**Selecting from crystals that contain germanium by shear modulus**

Exercise: which of 10 crystals that contain germanium has a shear modulus of 68.31 GPa, within 2.00 GPa? The shear modulus is calculated one candidate at a time with SevenNet-0 in SevenNet 0.13.0.

The mean nearest-neighbour distance of each candidate is known from earlier calculations and is listed below.

| candidate | mean nearest-neighbour distance (Å) |
|---|---|
| Ti3Co3Si2Ge (P-6) | 2.425 |
| SiGe2SnO8 (C2) | 1.725 |
| Sr4GeSnO8 (C2/m) | 2.114 |
| NiPtIr2Ge4 (Pm) | 2.468 |
| Mg2TiGeO6 (R3) | 1.952 |
| Si7Ge4Pb (Cm) | 2.416 |
| Hf3Co3Si2Ge (P-62m) | 2.514 |
| CdRh2Ge2Pb (Cm) | 2.658 |
| ZrGeO4 (P2_12_12) | 1.943 |
| Ba2GeTe3 (P-3m1) | 3.325 |

For crystals that contain germanium, earlier results indicate that the shear modulus is mostly lower where the mean nearest-neighbour distance is larger. The choice of candidates follows this trend. For CdRh2Ge2Pb, the first candidate, the calculation gives 14.14 GPa. The result is below target, so a smaller mean nearest-neighbour distance is called for. ZrGeO4 has 1.943 Å and comes out at 69.57 GPa. The search therefore ends with this crystal.